### Which of the films with (11-20) faces has the wanted surface energy?

Which of 9 films with (11-20) faces has a surface energy of 1.865 J/m², within 0.060 J/m²? We calculate the surface energy with PET-MAD-S 1.6 in UPET 0.3.1, one candidate at a time.

The mean nearest-neighbour distance of each candidate is known from earlier calculations and is listed in the table below.

| candidate | crystal structure | film | mean nearest-neighbour distance (Å) |
|---|---|---|---|
| AlGaSbP(11-20) | R3m | 6.1 Å | 2.4186 |
| GaAgO2(11-20) | R-3m | 4.5 Å | 1.9151 |
| ZrMoN2(11-20) | P-6m2 | 6.0 Å | 2.0897 |
| BeGeAs2(11-20) | R3m | 7.6 Å | 2.2763 |
| AlInSbP(11-20) | P3m1 | 4.3 Å | 2.4386 |
| ZnTe(11-20) | wurtzite | 4.3 Å | 2.5733 |
| CaMg2Bi2(11-20) | P-3m1 | 4.7 Å | 2.9155 |
| Cd5Te2Se2S(11-20) | R3m | 8.9 Å | 2.6272 |
| Ti2N(11-20) | R-3m | 6.0 Å | 1.9897 |

The choice is guided by earlier results for films with (11-20) faces, in which a larger mean nearest-neighbour distance mostly goes with a lower surface energy.

The search begins with AlGaSbP(11-20), for which the surface energy is 0.703 J/m². The result is too low. Going to a smaller mean nearest-neighbour distance leads us to Ti2N(11-20) (mean nearest-neighbour distance 1.9897 Å), with a result of 3.043 J/m². From a straight line through the two most recent results, the target corresponds to a mean nearest-neighbour distance of about 2.2056 Å. The closest remaining crystal is BeGeAs2(11-20) (2.2763 Å), with a result of 0.853 J/m². A linear estimate from the last two results places the target near a mean nearest-neighbour distance of 2.1439 Å. The nearest remaining candidate is ZrMoN2(11-20) (2.0897 Å), which yields 1.840 J/m². ZrMoN2(11-20) meets the target with 1.840 J/m², after four runs.